Search log for BiSCl (Pnma): which pressure gives a minimum direct gap of 1.73 eV, with a tolerance of 0.01 eV? Each point is an LDA calculation in VASP. Relaxation of the structures was done separately, with r2SCAN+D3(BJ), ahead of these runs. Only 0, 1.5, 3 and 6 GPa are available as settings for the runs.

Starting point 0 GPa yields 1.80 eV.

With the starting run at the edge of the range and its value too high, all remaining candidates lie on one side. Result for 1.5 GPa: 1.75 eV.

Right direction, too short a step. Moving on to 3 GPa gives 1.73 eV.

Close enough to 1.73 eV. Done after three runs.